I ask at which biaxial strain in its plane the minimum direct gap of InSe (single layer) reaches 1.686 eV, within 0.020 eV, and answer this with PBE calculations in Quantum ESPRESSO. The settings available to me were -1.5, -0.75, 0, +0.75 and +1.5 %, and I have no results in between.

I start at +1.5 % and obtain 1.205 eV. I began at an extreme of the setting range and obtained a value below the target. That left settings on one side only, and I continued with 0 %, which yielded 1.442 eV. Drawing a straight line through the two most recent results, I place the target at about −1.54 %. The calculation at −1.5 %, the closest setting available, yields 1.696 eV. The result agrees with 1.686 eV within the tolerance, which concluded the search. In total I made three runs.